**The film height of WMoO6 (single layer) as a function of biaxial strain in its plane**

At which biaxial strain in its plane does WMoO6 (single layer) have a film height of 6.284 Å, within 0.007 Å? Calculations with PET-OMat-S in UPET 0.3.1 provide the answer. It is worth keeping in mind that the runs are limited to a fixed set of settings, namely 0, +0.8, +1.6 and +2.4 %.

Our first run is at 0 %. It gives 6.380 Å. Since the first run, made at the end of the range, gave a value that was too high, every setting that could lower it lies on the same side. We take +1.6 % next and find 6.287 Å. The result therefore meets the target of 6.284 Å within the tolerance, and we end the search.